## Searching among crystals that contain scandium for a target minimum direct gap

The search covers 10 crystals that contain scandium, looking for a minimum direct gap of 4.4 eV within 0.1 eV. I calculated the minimum direct gap for one candidate at a time, with r2SCAN in GPAW. The crystal structures themselves had been relaxed beforehand with a different method, PBE+D3(BJ). Before starting, we already had the mean atomic mass for all candidates, given in the following table.

```
candidate   structure  mean atomic mass (u)
ScNbP2Br2          Pm                    60
LuScCl6            R3                    54
ScGaS3           P3m1                    42
ScNbP2I2           Pm                    76
YScCl6             R3                    43
ScAuSe2          P3m1                   100
LiScBr4          Cmmm                    62
ScCuBr2Cl2         Cm                    57
ScVAs2Br2          Pm                    68
ScAuBr4          C2/m                    94
```

A helpful pattern from earlier work on crystals that contain scandium is that those with a higher mean atomic mass mostly have a smaller minimum direct gap. We can use that to decide which candidate to try.

For the first run I took ScAuBr4, and the result is 1.0 eV.

The value is too low. Going to a lower mean atomic mass leads to LuScCl6 at 54 u, which gives 4.5 eV.

This crystal is the answer, since its result is within the tolerance of the target.